To pin down the biaxial strain in the (001) plane at which TiAg (P4/nmm) had a minimum optical phonon frequency of 94.99 cm⁻¹, within 0.40 cm⁻¹, a series of PBEsol runs was made in VASP. Only a fixed set of settings was available for the simulations: -3, -2, -1 and 0 %.

At −2 %, the starting point, the result was 91.91 cm⁻¹.

Too low, and with only one point the direction was unknown. A second run at 0 % gave 97.59 cm⁻¹.

A linear estimate from the last two runs put the target near −0.9 %, so the run was made at −1 %, the closest setting available. It gave 94.92 cm⁻¹.

The value was within the tolerance of the target, which ended the search after three runs.